Target: a mean nearest-neighbour distance of 2.380 Å for HfMoSe5 (I4mm), within 0.002 Å. Setting varied: pressure. Method: PBEsol in VASP. The data set covers 0, 1, 2 and 3 GPa and no other settings.

At 0 GPa, the first run gives 2.396 Å. Because pressure usually brings the atoms closer together, a value that is too high calls for a move to 1 GPa. The run with 1 GPa gives 2.381 Å. This is close enough to 2.380 Å. The search is complete.